The Fermi velocity of SnSbCl (P3m1) depends on the pressure. We look for the pressure that gives 3.80 ×10⁵ m/s, within 0.04 ×10⁵ m/s. For this we run LDA calculations in Elk. The atomic positions and cells had already been relaxed with PBE+D3(BJ). The runs are limited to 0, 2, 4 and 6 GPa.

The first run is at 0 GPa. It gives 3.27 ×10⁵ m/s. The first run sits at one end of the available settings. Its value is too low. Settings on one side remain to be tried. Next comes 4 GPa, with a result of 3.81 ×10⁵ m/s. The tolerance is met. The search took two runs in total.